## The effective electron mass of crystals that contain mercury and the search for a target value

This section asks which of 8 crystals that contain mercury reaches an effective electron mass of 0.06 mₑ, to within 0.01 mₑ. Candidates are calculated one by one with r2SCAN in the unnamed plane-wave code. The geometries used here come from an earlier relaxation with PBE.

For each candidate, the band gap is available from earlier calculations. The table that follows gives these values.

<table>
<tr><th>candidate</th><th>structure</th><th>band gap (eV)</th></tr>
<tr><td>Cd3Hg2SeS4</td><td>R3m</td><td>0.4</td></tr>
<tr><td>Cd2HgTe2Se</td><td>Imm2</td><td>0.4</td></tr>
<tr><td>Mg3ZnCd2Hg2Se8</td><td>Cm</td><td>1.2</td></tr>
<tr><td>Hg5PbS6</td><td>Pm</td><td>0.5</td></tr>
<tr><td>MgZn3Cd2Hg2Se8</td><td>Cm</td><td>0.9</td></tr>
<tr><td>MgZnCdHgSe4</td><td>Aem2</td><td>1.1</td></tr>
<tr><td>Zn3CdHgSe5</td><td>Imm2</td><td>0.8</td></tr>
<tr><td>Mg4HgO5</td><td>R-3m</td><td>1.6</td></tr>
</table>

The choice of candidates rests on earlier results for crystals that contain mercury. In these, the effective electron mass is mostly larger where the band gap is larger.

1. The first candidate, MgZn3Cd2Hg2Se8, gives 0.09 mₑ.
2. Since the result is too high, Zn3CdHgSe5 is chosen next for its smaller band gap of 0.8 eV. It yields 0.08 mₑ.
3. A straight line through the last two points indicates a band gap of about 0.6 eV, and Hg5PbS6, whose band gap of 0.5 eV is the nearest among the rest, returns 0.23 mₑ.
4. Contrary to expectation, Hg5PbS6 lies further from the target. This shows that the band gap alone does not decide the outcome. Since the result lies above the target, a crystal with a smaller band gap is taken next: Cd3Hg2SeS4, at 0.4 eV, which gives 0.06 mₑ.

The target was 0.06 mₑ, and this result lies within the tolerance. This crystal is therefore the one that was sought.